## Finding the strain along [001] under uniaxial stress that gives TiSi (Pnma) a chosen uniaxial stress

For TiSi (Pnma), I searched for the strain along [001] under uniaxial stress that gives a uniaxial stress of -4.43 GPa within 0.40 GPa, using calculations with PET-MAD-S 1.6 in UPET 0.3.1. I could only run the calculations at -1.5, -0.75, +0.75 and +1.5 %.

For a starting point I chose -0.75 %. This gave -2.16 GPa.
Because more stretching needs more tensile stress, and my value was too high, I tried -1.5 % next and obtained -4.25 GPa.
Since this lies within the tolerance, I took it as the final result and stopped.